Target: a band gap of 6.629 eV (tolerance 0.060 eV) for N (C2/c), adjusted through the pressure. Method: r2SCAN+D3(BJ), VASP. Within this data set, the setting takes the values 0, 2, 4, 6 and 8 GPa only.

The search starts at 0 GPa, with a result of 7.761 eV. A value that is too high at the very end of the range leaves only the settings on one side to be tried, and the search accordingly moved to 4 GPa, where the result was 7.003 eV.

From a straight line through the previous two runs, the target is expected at about 6.0 GPa. The next run was therefore made at 6 GPa and gives 6.809 eV. The last two results, connected by a straight line, meet the target at about 7.9 GPa. At 8 GPa, the closest available setting, the result is 6.659 eV. This is within the tolerance, and the search ends after four runs.

The runs are collected below in the order in which they were made.

| pressure (GPa) | band gap (eV) |
|---|---|
| 0 | 7.761 |
| 4 | 7.003 |
| 6 | 6.809 |
| 8 | 6.659 |